The aim is to find, among 12 crystals that contain zinc, a crystal whose effective electron mass is 0.08 mₑ within 0.01 mₑ. Each candidate is calculated in turn with r2SCAN in the unnamed plane-wave code. The band gap of each candidate is known from earlier calculations. The values are listed below.

```
candidate           band gap (eV)
CaZnC2O6 (R-3)               4.80
ZnBeTeSe (I-4m2)             2.07
ZnTe (zinc blende)           1.79
Zn2GaPN4 (I-4)               2.87
ZnSe (P6_3mc)                1.88
ZnSnSbP (Cc)                 0.53
ZnBeTeSe (Ima2)              2.02
ZnSiSb2 (I-42d)              0.83
Mg2ZnCdO4 (P3m1)             1.25
MgZnSe2 (R3m)                2.24
ZnO (P6_3mc)                 1.15
Zn6Se5S (P31m)               2.02
```

For crystals that contain zinc, earlier results link the band gap to the effective electron mass. Those with a larger band gap mostly have a larger effective electron mass. The search makes use of this trend. Candidate 1 is ZnSnSbP. Its effective electron mass is 0.05 mₑ. Too low a result calls for a larger band gap. The candidate ZnO, at 1.15 eV, gives 0.18 mₑ. From a straight line through the last two results, the target lies at a band gap of about 0.67 eV. The next candidate is ZnSiSb2, with 0.83 eV. Its result is 0.16 mₑ. The search ended without a match after three runs. Based on the results so far and the search rule, the sought crystal should have a band gap between 0.53 eV and 0.83 eV. None of the untried candidates falls in this range. The closest result was that of ZnSnSbP, with 0.05 mₑ.